The question is at what strain along [111] under uniaxial stress the density of Co3InN (Pm-3m) reaches 8.886 g/cm³, to within 0.005 g/cm³. It is answered by calculations with PBE in SIESTA. The set-up allows -2, -1, 0, +1 and +2 % only, so any answer has to come from one of these.

We begin at 0 %, which gives 8.873 g/cm³. Current result too low. Physically, stretching a crystal usually lowers its density. That points towards -2 %, which returns 8.928 g/cm³.

The target lies between the results at -2 % and 0 %, so the next run is at -1 %, between the two. It gives 8.896 g/cm³. Search ends without a match. The target of 8.886 g/cm³ falls between the results for -1 % and 0 %, adjacent settings, and both miss by more than the tolerance. Best available: -1 %, giving 8.896 g/cm³. Linear interpolation puts the target at roughly -0.6 %.